A crystal is sought among 13 crystals that contain fluorine whose volume per atom lies within 0.3 Å³ of 12.1 Å³. The candidates are calculated in turn with rSCAN, run in GPAW. The search is guided by the mean atomic mass, which is known for all candidates:

```
candidate                  mean atomic mass (u)
CsCdF3 (cubic perovskite)                  60.5
KMgF3 (cubic perovskite)                   24.1
NaScF4 (R-3m)                              24.0
RbMgF3 (cubic perovskite)                  33.4
AlPbS2F (P4/mmm)                           63.5
RbK3F4 (Pm-3m)                             34.8
LiF (wurtzite)                             13.0
ScAgF4 (R-3m)                              38.1
CdF2 (fluorite)                            50.1
RbZnF3 (cubic perovskite)                  41.6
Cs2BrF (P4/mbm)                            91.2
LuF3 (ReO3 type)                           58.0
CaF2 (fluorite)                            26.0
```

For crystals that contain fluorine, earlier results indicate that a higher mean atomic mass mostly goes with a larger volume per atom. The search uses this relation.

For ScAgF4, chosen first, the result is 12.9 Å³. Since the value exceeds the target, we turn to a crystal with a lower mean atomic mass, RbK3F4 (34.8 u). Its result is 19.5 Å³. The result for RbK3F4 does not follow the rule of thumb, since it is further from the target. The mean atomic mass is only part of the picture, and the search goes on. A candidate with a lower mean atomic mass should bring the value down. The next one is LiF, whose mean atomic mass is 13.0 u, and it gives 9.9 Å³. From a linear estimate, the target corresponds to a mean atomic mass of roughly 18.0 u. We therefore calculate NaScF4, whose mean atomic mass of 24.0 u is nearest to this, and obtain 12.0 Å³. This matches the target of 12.1 Å³ within the tolerance. The crystal sought has been found.